### Choosing the share of P replaced by Sb to tune the formation energy of GaIn3P4 (P-43m)

Question: which share of P replaced by Sb gives GaIn3P4 (P-43m) a formation energy of -0.076 eV/atom, to within 0.002 eV/atom? Runs with VASP at the PBEsol level settle it. The calculations are limited to 0, 25, 50, 75 and 100 %.

The run at 0 % comes first and gives -0.238 eV/atom. Since the first run was already at an end of the range and came out too low, all remaining settings lie on one side. 25 % is next and gives -0.153 eV/atom. A straight line through the last two runs reaches the target near 48 %. The nearest available setting, 50 %, gives -0.104 eV/atom. A linear estimate from the last two runs puts the target at about 64 %, so we run the closest setting, 75 %, and get -0.081 eV/atom. The step helped but fell short. A run further on, at 100 %, gives -0.077 eV/atom. That matches -0.076 eV/atom within tolerance, so the search stops here, after five runs.